Biaxial strain in the (0001) plane as a control parameter for the volume per atom of ZnO (wurtzite)

The question addressed here is at which biaxial strain in the (0001) plane the volume per atom of ZnO (wurtzite) reaches 12.019 Å³, within 0.010 Å³. It is answered by WC calculations in SIESTA. Runs can be performed at -0.8, 0, +0.8 and +1.6 % and at no other settings.

A first calculation at 0 % gives 11.891 Å³.
The current value is too low. It is known that stretching a crystal usually gives it more volume. The search therefore moves to +1.6 %, which yields 12.023 Å³.
Since this is within the tolerance, the search terminates here, having required two runs.
From interpolation between the calculated points, a value of exactly 12.019 Å³ corresponds to about +1.552 %.